For Nb2VSi5Ge (I4mm), the pressure is sought at which the lattice parameter c equals 24.323 Å within a tolerance of 0.020 Å. The calculations are done with PBE in VASP 6.6.1. Only the settings 0, 3, 6 and 9 GPa are available for the runs.

A first run is made at 0 GPa. It gives 24.550 Å. The result so far is too high, and since pressure usually shortens the lattice parameters, the setting 3 GPa is the appropriate next step. It gives 24.433 Å.

Drawing a straight line through the last two points puts the target near 5.8 GPa. The next run is therefore made at 6 GPa, the nearest available setting, and gives 24.326 Å. This result is acceptable within the tolerance, which ends the search.